### Finding a target minimum optical phonon frequency among crystals that contain beryllium

We look for a minimum optical phonon frequency of 57 cm⁻¹, within 3 cm⁻¹, among 10 crystals that contain beryllium. Each candidate is calculated in turn with PET-OMat-S in UPET.

From previous calculations, the bulk moduli of the candidates are:

```json
[
  {"candidate": "Be4CdTeS4 (R3m)", "bulk modulus (GPa)": 57.99},
  {"candidate": "Zn2BeSeS2 (P3m1)", "bulk modulus (GPa)": 68.74},
  {"candidate": "ZnBe3Se3S (R3m)", "bulk modulus (GPa)": 72.44},
  {"candidate": "Be12Ni (I4/mmm)", "bulk modulus (GPa)": 118.89},
  {"candidate": "Be5Hg2TeS6 (R3m)", "bulk modulus (GPa)": 66.45},
  {"candidate": "Zn3BeSeS3 (P3m1)", "bulk modulus (GPa)": 68.07},
  {"candidate": "Be2CdHgS4 (P3m1)", "bulk modulus (GPa)": 63.26},
  {"candidate": "BeMoO4 (F-43m)", "bulk modulus (GPa)": 78.16},
  {"candidate": "Be4CdTe5 (I-4m2)", "bulk modulus (GPa)": 50.23},
  {"candidate": "Zn2Be2Te2SeS (P3m1)", "bulk modulus (GPa)": 54.69}
]
```

Among crystals that contain beryllium, a higher bulk modulus has mostly gone with a higher minimum optical phonon frequency in earlier results. The search uses this to pick candidates. The search begins with Be2CdHgS4, whose minimum optical phonon frequency is 27 cm⁻¹. Too low, so a higher bulk modulus is wanted next. ZnBe3Se3S, with 72.44 GPa, gives 106 cm⁻¹. A linear estimate through the last two points gives a bulk modulus of about 66.75 GPa. The remaining crystal closest to that is Be5Hg2TeS6, at 66.45 GPa. It comes out at 15 cm⁻¹. From the last two results, a straight line meets the target at a bulk modulus of roughly 69.21 GPa. Among those left, Zn2BeSeS2 is nearest with 68.74 GPa, and its result is 55 cm⁻¹. This crystal is the one that was looked for, so the search stops here.